The aim is to find, among 13 crystals of space group P6_3mc, a crystal whose minimum direct gap is 1.406 eV to within 0.040 eV. Each candidate is calculated in turn with PBE+D3(BJ) using the unnamed code.

For each candidate, the formation energy is known from previous calculations and is shown below.

| candidate | formation energy (eV/atom) |
|---|---|
| PbI2 | −0.940 |
| GaSe | −0.560 |
| MoSeS | −0.845 |
| GaInS2 | −0.634 |
| WSeS | −0.756 |
| NbBiC2 | 0.774 |
| Hg3AsSe3SI | −0.235 |
| MoTeS | −0.599 |
| GaInSe2 | −0.493 |
| TaBiC2 | 0.702 |
| GaS | −0.736 |
| WTeS | −0.463 |
| WTeSe | −0.291 |

In earlier results for crystals of space group P6_3mc, those with a higher formation energy have mostly had a smaller minimum direct gap, and this guides the choice here.

1. The search begins with NbBiC2, for which the minimum direct gap is 0.990 eV.
2. The value falls short, so the next choice is TaBiC2, whose formation energy of 0.702 eV/atom is lower. Its result is 1.225 eV.
3. As the result lies below the target, the search continues with Hg3AsSe3SI, where the formation energy is lower at −0.235 eV/atom, and obtains 1.247 eV.
4. Being too low, this calls for a candidate with a formation energy that is lower. WTeS, at −0.463 eV/atom, gives 1.472 eV.
5. The result is too high, so a crystal whose formation energy is higher comes next. That is WTeSe (−0.291 eV/atom), which gives 1.385 eV.

This crystal fits the requirement, so no further candidates need to be checked.